## Search for a target maximum zone-centre phonon frequency without LO shift among crystals that contain indium

Among 12 crystals that contain indium, one with a maximum zone-centre phonon frequency without LO shift of 572 cm⁻¹ within 20 cm⁻¹ is sought. Candidates are calculated one after another using PET-MAD-S 1.6 in UPET. Values of volume per atom for the candidates, obtained in earlier calculations, are collected in the table below.

```
candidate,structure,volume per atom (Å³)
YAl4InN6,P3m1,12.44
AlIn2Sb2N,C2/m,24.66
Al3GaIn2N6,P3m1,12.23
In4B4As3P5,Pmm2,18.67
InAs,wurtzite,28.41
KInCuS3,Imm2,21.47
Ga2InAsN2,Imm2,15.96
Y2GaInN4,P4/mmm,13.18
AlIn4SbAs5P,Cm,27.82
ScAlIn2N4,Cm,13.89
Be2InCuS4,I-42m,17.54
In4Sb3P,P-4m2,32.43
```

The choice of candidates rests on a trend seen in earlier results for crystals that contain indium, where a larger volume per atom mostly comes with a lower maximum zone-centre phonon frequency without LO shift.

Calculated first, ScAlIn2N4 has a maximum zone-centre phonon frequency without LO shift of 664 cm⁻¹. As the result exceeds the target, the next candidate has a larger volume per atom. This is Ga2InAsN2, at 15.96 Å³, which gives 557 cm⁻¹. This crystal thus meets the target of 572 cm⁻¹ within the tolerance and ends the search after two runs.